We search 16 crystals of space group Pmma for an effective electron mass of 0.712 mₑ, within 0.020 mₑ, using PBEsol calculations in VASP, one candidate after another.

From earlier calculations, the minimum direct gap is already known for each candidate:

```
candidate   minimum direct gap (eV)
LaTiNO2                       0.725
ScInN2                        1.042
ZnCdSnO4                      0.569
ZrTiO4                        2.198
LaHfNO2                       1.272
HfSnO4                        3.030
LuHfNO2                       1.209
AlHgNO                        1.933
KNaLi2Te2                     1.998
TlPbBrCl2                     1.992
LuZrNO2                       1.132
CsAuTe                        1.044
YZrNO2                        1.068
YHfNO2                        1.031
LaZrNO2                       1.310
Na2Mg2SbAs                    1.000
```

In earlier results for crystals of space group Pmma, crystals with a larger minimum direct gap mostly show a larger effective electron mass. That is the rule used here to select candidates. The first candidate is LuHfNO2, with an effective electron mass of 0.317 mₑ. Too low. A larger minimum direct gap is needed, so HfSnO4 (3.030 eV) is next, giving 0.799 mₑ. The result is too high, so the search moves to a smaller minimum direct gap. For ZrTiO4, with 2.198 eV, the value is 0.708 mₑ. This crystal matches the target of 0.712 mₑ within the tolerance, so it is the one we were looking for.